We look for the pressure at which BaTi2PbO6 (Amm2) has a minimum direct gap of 3.459 eV, within 0.030 eV, using HSE06 calculations in VASP. The structures used here had first been relaxed with PBEsol. Calculations are available only at the following settings: 0, 5, 10 and 20 GPa.

A first calculation at 0 GPa yields 3.711 eV.

Starting at an extreme setting gave a value above the target. The remaining candidates therefore all lie on one side, and 10 GPa is tried next. The result is 3.276 eV.

A straight line through the last two runs reaches the target at about 5.8 GPa. The nearest available setting is 5 GPa, which gives 3.451 eV.

Here the result meets the tolerance, and the search ends.